### Screening crystals of three elements for a target minimum direct gap

This search looks among 12 crystals of three elements for a minimum direct gap of 2.39 eV within 0.08 eV. Candidates are taken one by one, and each is calculated with r2SCAN in GPAW.

For each candidate, the formation energy is available from earlier calculations:

| candidate | formation energy (eV/atom) |
|---|---|
| Ga3In2As5 (Cm) | -0.418 |
| LaSO (Cmce) | -2.912 |
| ZnSiO3 (Cm) | -2.141 |
| Ba2NF (R-3m) | -1.921 |
| CaHfN2 (I4_1/amd) | -1.687 |
| Si2GeC (I-42d) | 0.121 |
| AlIn2As3 (Pm) | -0.462 |
| Si6Ge5C (Cm) | 0.115 |
| CuBiO2 (Pma2) | -0.717 |
| Ca2SnO4 (Pbam) | -2.723 |
| ZrTiS4 (C2/m) | -1.536 |
| AgInTe2 (P-4m2) | -0.367 |

We can use a trend from earlier results for crystals of three elements: those with a higher formation energy mostly show a smaller minimum direct gap.

The first candidate is CaHfN2, and its minimum direct gap comes out as 0.55 eV. Because the last result is too low, the next choice is LaSO, a crystal with a lower formation energy (-2.912 eV/atom). It gives 2.37 eV. This crystal therefore meets the target of 2.39 eV, and the search is complete.